At which strain along [100] under uniaxial stress does the transverse strain of Ga2In2AsN3 (Pm) come to -0.411 %, within 0.040 %? The search answers this with PET-OMAD-S calculations in UPET. Calculations are available only at -1.5, -0.75, +0.75 and +1.5 %.

At +0.75 %, the first run gives -0.214 %. A result that is too high calls for a change of setting. The change is chosen because a crystal that is stretched in one direction usually shrinks across it. +1.5 % is taken next. It yields -0.412 %. The target of -0.411 % is reached within the tolerance. The search ends after two runs. The runs interpolate to about +1.496 % for a value of exactly -0.411 %.